Problem: find the biaxial strain in its plane for which the calculated mean nearest-neighbour distance of MoS2 (single layer) lies within 0.0010 Å of 2.4138 Å. Method: PBEsol, in SIESTA 5.4.2. Only the following settings are available for runs: 0, +1, +2 and +4 %.

The first run, at +1 %, gives 2.4061 Å. Because stretching a crystal usually moves its atoms apart, a result that is too low points toward +2 %. Running at +2 %, we obtain 2.4133 Å. That is within the tolerance, and the search is complete.